### Controlling the minimum direct gap of ScInCdO4 (R3m) by pressure

The question is at which pressure the minimum direct gap of ScInCdO4 (R3m) reaches 1.458 eV, within 0.008 eV. Calculations with LDA in the unnamed code answer it. Calculations are available only at 0, 2.5, 5, 7.5 and 10 GPa, so the answer must be chosen from these settings.

A first calculation at 0 GPa yields 1.335 eV. A value below the target at the extreme first setting leaves only the settings on one side. Of these, 5 GPa comes next and yields 1.418 eV. The last two points, joined by a straight line, meet the target at roughly 7.4 GPa. The closest available setting is 7.5 GPa, with a result of 1.457 eV. This meets the target of 1.458 eV within the tolerance, and no further runs are needed.